At which strain along [0001] under uniaxial stress does the lattice thermal conductivity at 300 K of SiC (wurtzite) reach 502.97 W/(m K), within 7.00 W/(m K)? This is answered by calculations with PET-MAD-S 1.6 in UPET 0.3.1. Calculations are available only at the following settings: -2.4, -1.2, 0, +1.2 and +2.4 %.

A first calculation at 0 % returns 465.12 W/(m K). The result falls short of the target. With only one run the direction is unclear, so +1.2 % is tried as a second point and gives 430.18 W/(m K). A linear estimate from the last two points puts the target near -1.3 %, so the run is made at -1.2 %, the closest setting available, and gives 501.75 W/(m K). The result lies close enough to the target of 502.97 W/(m K), and the search stops after three runs.